We looked for a crystal among 10 crystals that contain molybdenum whose density of states near the Fermi level is 0.789 states/eV per atom, with a tolerance of 0.010 states/eV per atom. Each candidate was calculated in turn with AM05 in Quantum ESPRESSO. All crystal structures come from an earlier relaxation with PBEsol.

The known mean atomic mass values of the candidates are these:

| candidate | mean atomic mass (u) |
|---|---|
| WMoN2 (P-3m1) | 76.95 |
| Ta3Mo2 (Fmmm) | 146.95 |
| WMo3 (R-3m) | 117.92 |
| CuMo (P4/nmm) | 79.75 |
| NbMo3 (R-3m) | 95.19 |
| HfMoN2 (P-6m2) | 75.61 |
| W3Mo2 (Fmmm) | 148.68 |
| Mo3Ge (Pm-3n) | 90.12 |
| TaMoCN (R3m) | 75.73 |
| HfMoSe5 (I4mm) | 95.61 |

Our choice was guided by earlier results for crystals that contain molybdenum, where those with a higher mean atomic mass mostly also have a higher density of states near the Fermi level. First we calculated HfMoN2: 0.278 states/eV per atom. The result is too low. Ta3Mo2, with a mean atomic mass of 146.95 u, is a candidate with a higher mean atomic mass, and it gives 0.790 states/eV per atom. That is close enough, so this is the one.